**KNbO3 (R3m): adjusting the biaxial strain in the (11-20) plane to match a given maximum zone-centre phonon frequency without LO shift**

The task: find the biaxial strain in the (11-20) plane at which KNbO3 (R3m) has a maximum zone-centre phonon frequency without LO shift of 588.70 cm⁻¹, give or take 2.00 cm⁻¹. Each trial is an r2SCAN+D3(BJ) calculation run in the unnamed plane-wave code. For this exercise, a calculation can be done at -2, -1, 0, +1 and +2 %, but not in between or beyond these values.

As a starting point we take +2 %, which gives 610.27 cm⁻¹. We began at one end of the range and got a value above the target. The search can only continue in one direction now. Trying 0 % gives 588.13 cm⁻¹. This meets the target of 588.70 cm⁻¹ within the tolerance, which took two runs in all.